Question: which biaxial strain in the (11-20) plane brings the effective electron mass of Mg4Ta2O9 (P-3c1) to 1.392 mₑ, within 0.020 mₑ? We use r2SCAN calculations in VASP to find out. Pick the setting from this list: -2.4, -1.2, 0, +1.2 and +2.4 %. Other values cannot be run.

At 0 %, the first run gives 1.275 mₑ. This is too low. One run does not show which way to go. So we make a second run at +1.2 %. It gives 1.383 mₑ. That meets the target of 1.392 mₑ. No more runs are needed.